Using tblite 0.8.0 and GFN1-xTB, we look for the biaxial strain in the (111) plane at which the calculated volume per atom of Ge (diamond) equals 23.8 Å³, allowing a deviation of 0.1 Å³. Only -2, -1, 0, +1 and +2 % are available as settings for the runs, and any answer must be chosen from among them.

We begin with a run at 0 %, which gives 24.4 Å³. Our current result is too high, and we know that stretching a crystal usually gives it more volume. This tells us which side of the range to search, and the next run, with -1 %, gives 24.1 Å³. A straight line through the last two runs reaches the target at about -2.0 %. The nearest available setting is -2 %, and it gives 23.8 Å³. Since the value now falls within the tolerance, no further runs are needed, and the search finishes after three runs.